A search over the biaxial strain in the (001) plane for a target mean nearest-neighbour distance of ZrCuHg2 (F-43m)

The task is to find the biaxial strain in the (001) plane that brings the mean nearest-neighbour distance of ZrCuHg2 (F-43m) to 2.8860 Å, within 0.0008 Å. Each run is a calculation with PBEsol in Quantum ESPRESSO 7.5. Only the settings 0, +1, +2 and +3 % can be computed. Values between them are not available.

The first run, at 0 %, gives 2.8697 Å. The current value is too low. We recall that stretching a crystal usually moves its atoms apart. This points to +1 % as the next setting, and the calculation gives 2.8723 Å. The value approached the target without reaching it. We therefore go on to +2 %, which yields 2.8788 Å. A linear estimate from the last two results points to about +3.1 %. We take the closest setting, +3 %, and obtain 2.8865 Å. This is within the tolerance. No further run is needed.